At which share of Ni replaced by Co does the lattice parameter a of NiSi2 (fluorite) come to 5.383 Å, within 0.004 Å? This is determined with PBE in the unnamed code. Calculations are available only at 0, 25, 50, 75 and 100 %.

We start at 0 %, which gives 5.449 Å.

The first run used an extreme setting and gave a value above the target, so only settings on one side remain. The next is 25 %, which gives 5.409 Å.

A straight line through the last two runs reaches the target at about 41 %. The nearest available setting, 50 %, gives 5.383 Å.

The target of 5.383 Å is thus met within tolerance, after three runs.